Calculations with GFN1-xTB in tblite 0.8.0 were used to establish the biaxial strain in the (001) plane at which GeSn (zinc blende) attained a maximum zone-centre phonon frequency without LO shift of 234.38 cm⁻¹, with a tolerance of 0.90 cm⁻¹. The grid of settings comprised -3, -1.5, 0, +1.5 and +3 % only.

The search began at 0 %, where the value was 228.73 cm⁻¹.
Since the value was below the target and one run gave no indication of direction, a second calculation was performed at +3 %, yielding 221.69 cm⁻¹.
A straight line through the last two runs reached the target at about −2.4 %. The nearest available setting was −3 %, which gave 239.50 cm⁻¹.
According to a linear estimate based on the last two runs, the target lay at about −1.3 %. The next run was therefore made at −1.5 %, giving 234.12 cm⁻¹.
The search was thus concluded at −1.5 %, with a value of 234.12 cm⁻¹ after four runs.

In the order of execution, the runs described in this section were as follows.

```
strain (%)  max. phonon at Γ, no LO shift (cm⁻¹)
0                                         228.73
3                                         221.69
−3                                        239.50
−1.5                                      234.12
```